# Tuning the volume per atom of AlGaIn4N6 (Cm) by strain along [001] under uniaxial stress

We search for the strain along [001] under uniaxial stress that brings the volume per atom of AlGaIn4N6 (Cm) to 13.928 Å³. The tolerance is 0.009 Å³. All runs use PET-OMAD-S in UPET. The runs are limited to -2, -1, 0, +1 and +2 %.

A run at -2 % comes first. It gives 13.786 Å³.

The value so far is too low. We know that stretching a crystal usually gives it more volume. This points to -1 % as the next setting. It gives 13.834 Å³.

A linear estimate from the last two runs points to about +1.0 %. We run at +1 %, the closest setting available. The result is 13.929 Å³.

This falls within the tolerance of the target value, 13.928 Å³. The search ends after three runs.

The runs appear below in the order in which they were carried out.

| strain (%) | volume per atom (Å³) |
|---|---|
| -2 | 13.786 |
| -1 | 13.834 |
| 1 | 13.929 |